# Screening crystals of space group C2/m for a set bulk modulus

The task: find, among 11 crystals of space group C2/m, a crystal whose bulk modulus comes within 8.00 GPa of 37.76 GPa. UPET computes one candidate after the other with PET-OMAD-S. Earlier calculations already give the mean nearest-neighbour distance of each candidate, listed below.

| candidate | mean nearest-neighbour distance (Å) |
|---|---|
| Ta2Nb4N3 | 2.14 |
| ZnIn | 2.85 |
| Na3YIn2S6 | 2.70 |
| ZrPtSn2S8 | 2.46 |
| Tl2SnPbTe4 | 3.11 |
| Mo6C5 | 2.13 |
| MgAu2SnSe4 | 2.63 |
| CaMgC2N4 | 1.50 |
| YSc2Ga3N6 | 2.10 |
| MgSnC2N4 | 1.51 |
| NbP2 | 2.45 |

In earlier results for crystals of space group C2/m, candidates whose mean nearest-neighbour distance is larger mostly have a bulk modulus that is lower. This guides which one the search tries.

MgSnC2N4 goes first, with a bulk modulus of 79.00 GPa.

That is too high, so we pick a crystal with a larger mean nearest-neighbour distance: YSc2Ga3N6, with 2.10 Å. It gives 165.70 GPa.

Here the rule of thumb fails: YSc2Ga3N6 lands further from the target, and the mean nearest-neighbour distance proves only a rough guide. The search continues. To bring the value down, we try ZnIn, with a mean nearest-neighbour distance of 2.85 Å, which is larger. It returns 52.32 GPa.

The last two results, joined by a straight line, suggest a mean nearest-neighbour distance of about 2.95 Å. Among those left, Tl2SnPbTe4 (3.11 Å) fits best. Its result is 37.28 GPa.

This is the crystal the search is after, found after four runs.